Among 11 crystals with the cubic Laves structure, a crystal with a linear thermal expansion coefficient at 300 K of 11.86 ×10⁻⁶/K, within 0.30 ×10⁻⁶/K, was sought. Candidates were calculated one after another using PBEsol in VASP. For each candidate, bulk modulus was available from earlier calculations and is shown here.

```
candidate  bulk modulus (GPa)
ZrMo2                  202.73
YRh2                   173.33
SrAl2                   51.67
LuRh2                  184.27
CaNi2                  103.88
LaAl2                   71.78
BaPd2                   90.19
NaAu2                   87.78
Cu2Pt                  208.39
SrIr2                  168.08
BaPt2                  124.96
```

For crystals with the cubic Laves structure, earlier results indicated that linear thermal expansion coefficient at 300 K mostly fell as bulk modulus rose, with a higher bulk modulus giving a smaller linear thermal expansion coefficient at 300 K. Candidates were chosen accordingly. The search began with NaAu2, whose linear thermal expansion coefficient at 300 K came out as 15.36 ×10⁻⁶/K. Being too high, the value called for a crystal with a higher bulk modulus. BaPt2, at 124.96 GPa, was chosen and gave 11.23 ×10⁻⁶/K. A straight line through the last two results put the target at a bulk modulus of about 119.29 GPa. Of the remaining candidates, CaNi2 came nearest, with 103.88 GPa, and it gave 13.48 ×10⁻⁶/K. Outcome of the search: no match. Following the results and the rule used to choose candidates, the bulk modulus of the wanted crystal was expected to lie between 103.88 GPa and 124.96 GPa. No untried candidate was in that window. The closest value, 11.23 ×10⁻⁶/K, came from BaPt2.